For PbS (rock salt), where does the lattice parameter a hit 6.5736 Å, to within 0.0300 Å, as we vary the share of S replaced by Te? We find out with PBE in VASP. What we have to work with is a fixed set of settings, namely 0, 25, 50, 75 and 100 %.

The first run is at 25 %, and it comes out at 6.1785 Å.

That's below the target. Since one run can't tell us the direction, we add a run at 0 %, which gives 6.0064 Å.

The linear estimate from the last two runs is about 82 %. We take 75 %, as close as we can get, which gives 6.4558 Å.

Drawing a straight line through the last two points puts the target near 95 %, so we go to 100 %, the closest available setting, and get 6.5694 Å.

That is within the tolerance of the target, so the search stops here.